For HfTiNb2C4 (C2/m), the biaxial strain in the (001) plane that gives a volume per atom of 11.762 Å³, within 0.030 Å³, is sought here with PBE in CP2K 2026.2. Calculations can be carried out only at the following settings: -1.2, 0, +1.2 and +2.4 %.

At 0 %, the first run gives 11.359 Å³.

Physically, stretching a crystal usually gives it more volume. The value so far being too low, the next run uses +2.4 % and produces 11.774 Å³.

Here the result falls within the tolerance, which concludes the search.

Between the runs, interpolation puts the point of exactly 11.762 Å³ at about +2.33 %.